# A target ionisation energy among films that contain cadmium

Among 9 films that contain cadmium, we search for one with an ionisation energy of 5.87 eV within 0.04 eV, calculating each candidate separately with PBEsol in the unnamed code. Earlier calculations provide the mean nearest-neighbour distance of each candidate, as listed below.

| candidate | crystal structure | film | mean nearest-neighbour distance (Å) |
|---|---|---|---|
| MgCdS2(11-20) | P3m1 | 8.1 Å | 2.4173 |
| Be3CdSeS3(11-20) | R3m | 9.0 Å | 2.1442 |
| Mg2CdHgTe4(11-20) | P3m1 | 6.9 Å | 2.7492 |
| ZnCdSe2(11-20) | P3m1 | 6.2 Å | 2.4468 |
| Mn3Cd2Te5(11-20) | R3m | 4.5 Å | 2.6619 |
| Zn4CdTeSe4(010) | Imm2 | 6.2 Å | 2.4533 |
| CdPb3Te4(11-20) | R-3m | 4.5 Å | 2.9388 |
| ZnCdSeS(11-20) | R3m | 6.0 Å | 2.3723 |
| Cd4HgTe4Se(100) | Imm2 | 9.1 Å | 2.7022 |

For films that contain cadmium, earlier results show that a larger mean nearest-neighbour distance mostly goes with a lower ionisation energy, and the choice of candidates followed this trend.

Starting with MgCdS2(11-20), the calculated ionisation energy is 6.36 eV. This is too high, so a crystal with a larger mean nearest-neighbour distance is next: Mn3Cd2Te5(11-20), whose mean nearest-neighbour distance is 2.6619 Å. It gives 4.60 eV. From a straight line through the last two results, the target should lie at a mean nearest-neighbour distance of about 2.4854 Å. Zn4CdTeSe4(010), at 2.4533 Å, is the nearest of those left and gives 4.98 eV. The result is below the target, so we choose a crystal with a smaller mean nearest-neighbour distance, namely ZnCdSe2(11-20) (2.4468 Å). It gives 5.86 eV. This is within the tolerance, and the search ended after four runs with this crystal.